We want the biaxial strain in the (001) plane at which the density of Si3Ge2Sn (Imm2) comes to 4.096 g/cm³, give or take 0.004 g/cm³, and we are finding it with PET-OMat-S in UPET. For now, the set of settings we can run is limited to -1, -0.5, 0, +0.5 and +1 %.

Starting from +0.5 %, we get 4.026 g/cm³. So far the result is too low. Since stretching a crystal usually lowers its density, we moved to -0.5 % next, and that gave 4.071 g/cm³. A straight line through the last two runs reaches the target at about -1.06 %. The nearest setting we can use is -1 %, which gives 4.095 g/cm³. This meets the target of 4.096 g/cm³ within the tolerance, and the search is finished.